# Selecting from crystals that contain potassium by effective electron mass

This search aimed to find, among 13 crystals that contain potassium, one whose effective electron mass came within 0.010 mₑ of 0.227 mₑ. Each candidate was calculated in turn with PBEsol using GPAW. For each candidate, the band gap from earlier calculations is collected in the table below.

```
candidate   structure  band gap (eV)
KBaNbPbO6       F-43m          1.516
KClO4          I4_1/a          5.531
K2CdPbCl6      P4/mmm          0.806
K2Na3CuSb2        R3m          0.695
K5Br2Cl3         Immm          4.582
KAg2PS4         I-42m          1.136
K4ZnCd3O6          P1          0.766
KCdHCO3         P-6m2          1.313
K2ZnCdO3         P2_1          0.984
KNa2P         Heusler          0.989
K2SnPbIBr5       Pmmm          0.539
K3NaH4S4           P1          2.999
K5NaSe3         P-62m          1.170
```

Among crystals that contain potassium, earlier results had shown that a larger band gap was mostly accompanied by a larger effective electron mass. I used this to choose the next candidate.

The search began with KClO4, which gave 0.602 mₑ.

As the result lay above the target, KCdHCO3 was taken next for its smaller band gap of 1.313 eV, and it gave 0.338 mₑ.

This was too high, so a crystal with a smaller band gap was tried next: K2SnPbIBr5, with a band gap of 0.539 eV. It gave 0.129 mₑ.

A linear estimate from the last two results put the target near a band gap of 0.902 eV. The closest remaining candidate was K2ZnCdO3 (0.984 eV), which gave 0.218 mₑ.

With this result the crystal being looked for had been found, after four runs.